The task is to pick from 8 crystals of space group Cmcm the one whose volume per atom is 17.54 Å³, to within 0.80 Å³. Each candidate in turn is calculated with PBE, using VASP. The candidates and their known mean atomic mass are as follows.

| candidate | mean atomic mass (u) |
|---|---|
| MgC | 18 |
| GaSi | 49 |
| Pb | 207 |
| Al6Ru | 38 |
| RbAs2 | 78 |
| CaSn2O5 | 45 |
| Si2F | 25 |
| In2PtSe5 | 102 |

In crystals of space group Cmcm, a higher mean atomic mass tends to come with a larger volume per atom. Earlier results show this, and it steers the next pick.

The first candidate is Al6Ru. Its volume per atom comes out as 15.88 Å³.

That is too low. So we take a crystal with a higher mean atomic mass: CaSn2O5, at 45 u. It gives 14.83 Å³.

With CaSn2O5, the value moved away from the target. So the mean atomic mass does not settle the result by itself. We keep searching. Since the value is too low, the next candidate has a higher mean atomic mass. That is GaSi, with 49 u. Its result is 17.77 Å³.

This is the crystal we looked for.